# Matching a wanted effective electron mass within a set of crystals of space group C2

Here we search 12 crystals of space group C2 for an effective electron mass of 0.282 mₑ, allowing 0.020 mₑ. The calculations use PBE in GPAW 26.7.0 and treat one candidate at a time. For reference, we list the minimum direct gap of each candidate. These values come from earlier calculations.

```json
[
  {"candidate": "SiSn2CO8", "minimum direct gap (eV)": 2.5},
  {"candidate": "Si2SnS6", "minimum direct gap (eV)": 1.6},
  {"candidate": "Al2Cu2Se3S", "minimum direct gap (eV)": 1.0},
  {"candidate": "LaScTa2O8", "minimum direct gap (eV)": 3.7},
  {"candidate": "HfSiSn2O8", "minimum direct gap (eV)": 3.1},
  {"candidate": "Ge2CO6", "minimum direct gap (eV)": 3.5},
  {"candidate": "Li2Al2TeSe3", "minimum direct gap (eV)": 2.6},
  {"candidate": "Si2SnCO8", "minimum direct gap (eV)": 3.0},
  {"candidate": "Si2SnO6", "minimum direct gap (eV)": 3.5},
  {"candidate": "In2HgAs2Br2", "minimum direct gap (eV)": 1.4},
  {"candidate": "MgHg3Ge2Se8", "minimum direct gap (eV)": 0.6},
  {"candidate": "LuYSi2O7", "minimum direct gap (eV)": 4.8}
]
```

The choice is guided by what earlier results show for crystals of space group C2. Within this group, a larger minimum direct gap mostly comes with a larger effective electron mass.

The calculation for MgHg3Ge2Se8 comes first and gives 0.087 mₑ. That lies below the target, so we look for a larger minimum direct gap. The choice is Al2Cu2Se3S, whose minimum direct gap is 1.0 eV, and the result is 0.137 mₑ. A linear estimate gives a minimum direct gap of about 2.2 eV. Among the remaining candidates, SiSn2CO8 comes closest at 2.5 eV. It gives 0.567 mₑ. The result is above the target. We therefore choose a candidate with a smaller minimum direct gap, namely In2HgAs2Br2 at 1.4 eV, and obtain 0.292 mₑ. This is close enough to the target, so we have found the crystal in question.